The question now is which of 10 films with (100) faces has a net spin moment per atom of 0.475 μB, to within 0.050 μB. I calculate the net spin moment per atom with PBE in VASP, one candidate at a time. From earlier calculations I already know the density of states near the Fermi level of each candidate:

```
candidate       crystal structure                    film  DOS within 0.2 eV of the Fermi level (states/eV per atom)
TiTaO4(100)                 I-4m2                   3.9 Å                                                       0.47
CoRuSi2(100)                 P2_1                   9.2 Å                                                       0.50
MoO2(100)                P4_2/mnm                   4.7 Å                                                       0.72
LiFeAs(100)                P4/nmm                   5.7 Å                                                       0.62
PrSbTe(100)                P4/nmm                   4.4 Å                                                       1.76
FeNi6(100)                   C2/m                   8.2 Å                                                       1.35
TiTa3NbC5(100)                  –  9 Å, Ti at the surface                                                       0.37
VO2(100)                   rutile                   9.2 Å                                                       0.40
FeNiPt(100)                  Imm2                   5.4 Å                                                       1.17
Fe2Co5(100)                     –  8 Å, Fe at the surface                                                       1.21
```

Earlier results for films with (100) faces show that those with a higher density of states near the Fermi level mostly have a larger net spin moment per atom. I use this to guide my choice.

I start with FeNiPt(100), whose net spin moment per atom comes out at 1.412 μB. That is too high, so I turn to a crystal with a lower density of states near the Fermi level: CoRuSi2(100), at 0.50 states/eV per atom. It gives 0.000 μB. From a linear estimate based on the last two results, the target should lie near a density of states near the Fermi level of 0.73 states/eV per atom. The closest remaining candidate is MoO2(100) (0.72 states/eV per atom). It gives 0.483 μB. That meets the target 0.475 μB within the tolerance, so the search ends with this crystal.